Finding a crystal with a target Fermi velocity among crystals that contain tellurium

Which of 8 crystals that contain tellurium has a Fermi velocity of 11.682 ×10⁵ m/s, within 0.100 ×10⁵ m/s? We answer this by calculating the Fermi velocity with LAK in VASP, one candidate after the other.

The following table gives the volume per atom for each candidate, as obtained in earlier calculations.

| candidate | volume per atom (Å³) |
|---|---|
| YTe (rock salt) | 30.506 |
| CrTe (NiAs type) | 24.949 |
| LaTe (rock salt) | 35.940 |
| BiTe (rock salt) | 36.413 |
| Sc2AsTe (R-3m) | 23.779 |
| CdTe (rock salt) | 30.163 |
| AlAuTe2 (P-3m1) | 25.999 |
| AlSnTe2 (P4/mmm) | 30.578 |

The search is guided by a trend seen in earlier results for crystals that contain tellurium. Those with a larger volume per atom mostly also have a higher Fermi velocity. For the first candidate, Sc2AsTe, the calculation gives 4.559 ×10⁵ m/s. Since the value is too low, we pick BiTe, whose volume per atom is larger at 36.413 Å³. The calculation gives 11.742 ×10⁵ m/s. That settles it after two runs: this crystal is the one we were looking for.